The question is which strain along [001] under uniaxial stress brings the minimum direct gap of Sc4AlN5 (I4/m) to 1.123 eV, within 0.004 eV. Calculations with WC in SIESTA answer it. All crystal structures come from an earlier relaxation with PBEsol. The set of possible settings is limited to -0.75, 0, +0.75 and +1.5 %.

Run one is at 0 %. It gives 1.068 eV. The value falls short of the target. One run cannot show which way to go. A second run at +0.75 % gives 1.095 eV.

A straight line through the last two results points to roughly +1.53 %. The next run uses +1.5 %, the nearest setting. It yields 1.122 eV. This is close enough to 1.123 eV. The search is complete.